# Looking through crystals that contain nitrogen for the right Young's modulus

The question was which of 16 crystals that contain nitrogen had a Young's modulus of 65.85 GPa, within 10.00 GPa. We calculated the Young's modulus one candidate at a time, with SevenNet-l3i5 in SevenNet.

From earlier calculations we already had the formation energy of each candidate, listed below.

```json
[
  {"candidate": "InCd2N (R-3m)", "formation energy (eV/atom)": 0.39},
  {"candidate": "ZrHfTi2VN5 (Imm2)", "formation energy (eV/atom)": -1.57},
  {"candidate": "TiMoN2 (Pmm2)", "formation energy (eV/atom)": -1.01},
  {"candidate": "YSc2N3 (Immm)", "formation energy (eV/atom)": -1.83},
  {"candidate": "YSc4GaN6 (C2)", "formation energy (eV/atom)": -1.54},
  {"candidate": "TaMoN (P3m1)", "formation energy (eV/atom)": -0.51},
  {"candidate": "Na3Ga2Tl3N6 (P-6)", "formation energy (eV/atom)": 0.37},
  {"candidate": "HfTi3TaN5 (R3m)", "formation energy (eV/atom)": -1.61},
  {"candidate": "Zr2HfCN2 (Immm)", "formation energy (eV/atom)": -1.51},
  {"candidate": "Ti2TaN3 (Immm)", "formation energy (eV/atom)": -1.53},
  {"candidate": "BaSrNF (R3m)", "formation energy (eV/atom)": -1.83},
  {"candidate": "Hf3CN2 (Immm)", "formation energy (eV/atom)": -1.57},
  {"candidate": "InN (zinc blende)", "formation energy (eV/atom)": 0.06},
  {"candidate": "YAl2GaN4 (P2/m)", "formation energy (eV/atom)": -0.92},
  {"candidate": "AlGa4N5 (R-3m)", "formation energy (eV/atom)": -0.24},
  {"candidate": "Zr2HfTi2N5 (R-3m)", "formation energy (eV/atom)": -1.72}
]
```

Among crystals that contain nitrogen, earlier results showed a higher formation energy mostly going with a lower Young's modulus, and that guided which candidate we picked. First up was Hf3CN2. Its Young's modulus was 339.55 GPa. Since the result was above the target, we moved to a higher formation energy and took InCd2N (0.39 eV/atom), which gave 40.53 GPa. A straight line through the last two results put the target at a formation energy of about 0.22 eV/atom. Of the crystals left, Na3Ga2Tl3N6 came nearest, with 0.37 eV/atom, and it gave 63.09 GPa. This was the crystal we wanted, so we stopped there.